Which of 11 crystals that contain tungsten has a longitudinal speed of sound of 7.040 km/s? A deviation of up to 0.100 km/s is accepted. The longitudinal speed of sound is computed with LDA in Quantum ESPRESSO, for one crystal after another. For each candidate, the volume per atom is already known from earlier calculations. The table shows these values.

```
candidate     structure  volume per atom (Å³)
PtWMo2           P4/mmm                14.936
Ta2PtW           P4/mmm                16.087
WO3              P4/nmm                13.638
WO3           ReO3 type                13.568
RuWSi      half-Heusler                15.749
WP              WC type                14.043
Ti2PtW           P4/mmm                14.822
WMoN2              Pmm2                 9.833
WN              WC type                 9.919
WO3              P6/mmm                14.816
CrWMo2N4          P-3m1                 9.252
```

Among crystals that contain tungsten, a larger volume per atom mostly goes with a lower longitudinal speed of sound. The search uses this to choose the next candidate.

Candidate one is Ta2PtW. It yields 4.553 km/s.

The value falls short of the target. A crystal with a smaller volume per atom is chosen next: WN, at 9.919 Å³. It gives 6.407 km/s.

This result is too low. The next candidate therefore has a smaller volume per atom. It is CrWMo2N4, with a volume per atom of 9.252 Å³. Its result is 8.174 km/s.

A linear estimate from the last two results points to a volume per atom of about 9.680 Å³. The closest remaining candidate is WMoN2, with 9.833 Å³. Its result is 7.065 km/s.

This value, 7.065 km/s for WMoN2, lies within the tolerance. The search is complete after four runs.